An ionisation energy to order: choosing from films with (11-20) faces

I had 14 films with (11-20) faces and wanted one with an ionisation energy of 6.024 eV, give or take 0.090 eV. Using HSEsol in the unnamed plane-wave code, I calculated the ionisation energy for one candidate after another. Before these calculations, I had relaxed the crystal structures with PBEsol. Before choosing, it helps to look at the band gap of the candidates, which earlier calculations have already supplied. The table below gathers them.

| candidate | crystal structure | film | band gap (eV) |
|---|---|---|---|
| GaAlP2(11-20) | R3m | 7.7 Å | 1.914 |
| Ga5As3P2(11-20) | R3m | 7.9 Å | 1.625 |
| InAgO2(11-20) | R-3m | 9.8 Å | 1.659 |
| YAlO3(11-20) | R-3c | 10.5 Å | 5.660 |
| Zn3Hg2S5(11-20) | R3m | 3.9 Å | 2.959 |
| CuScO2(11-20) | P6_3/mmc | 4.8 Å | 3.226 |
| Ga2In3As2P3(11-20) | R3m | 8.2 Å | 1.749 |
| Lu2Tl5Bi3Te10(11-20) | – | 11 Å, Lu at the surface | 0.807 |
| Mg2Zn2CdS5(11-20) | R3m | 5.9 Å | 3.595 |
| Mg3ZnO4(11-20) | R-3m | 6.0 Å | 2.964 |
| ScZnAlO4(11-20) | R3m | 8.0 Å | 4.724 |
| MgZn3O4(11-20) | R3m | 8.1 Å | 3.172 |
| Pb5TeSeS3(11-20) | R3m | 8.6 Å | 1.666 |
| Al4SbAsP2(11-20) | R3m | 8.0 Å | 1.435 |

To pick the next candidate, I leaned on a pattern seen in earlier results for films with (11-20) faces: where the band gap is larger, the ionisation energy is mostly higher as well. I began with MgZn3O4(11-20) and got 6.788 eV. That is too high, so next comes a crystal with a smaller band gap: GaAlP2(11-20), with 1.914 eV. It gives 6.074 eV. This crystal fits the target of 6.024 eV, and I stopped there after two runs.